From a set of 11 crystals of three elements, a crystal with a minimum direct gap of 1.1 eV, within 0.1 eV, is to be found by successive PBE calculations with Quantum ESPRESSO. The crystal structures were not relaxed in these calculations but taken from a prior relaxation with PBEsol. The mean atomic mass of each candidate, known beforehand, is listed below.

| candidate | structure | mean atomic mass (u) |
|---|---|---|
| Al3SbAs2 | Imm2 | 58.76 |
| Ca4PtO6 | R-3c | 41.04 |
| CdPb3Se4 | R-3m | 131.24 |
| Cd4SeS3 | Pm | 78.10 |
| K2BaS2 | P-3m1 | 55.93 |
| YCu3Te3 | R-3 | 94.62 |
| SrTiO3 | Imma | 36.70 |
| YGaN2 | Cm | 46.66 |
| AlGa5As6 | P3m1 | 68.76 |
| Cd2SeS | P-4m2 | 83.96 |
| K2HgO2 | I4/mmm | 62.16 |

Candidates are selected on the basis that, for crystals of three elements, earlier results mostly link a higher mean atomic mass with a smaller minimum direct gap. The search begins with YGaN2, for which a minimum direct gap of 1.4 eV is calculated. The result lies above the target, and the next candidate is therefore K2BaS2, whose mean atomic mass is higher at 55.93 u. A value of 2.9 eV is obtained. Against the rule of thumb, K2BaS2 gives a value further from the target. The mean atomic mass is therefore not the only relevant factor, and further candidates are examined. As the result is too high, YCu3Te3 is calculated next, its mean atomic mass of 94.62 u being higher. It yields 1.0 eV. With this value, the target of 1.1 eV is reached, and this crystal was taken as the answer after three runs.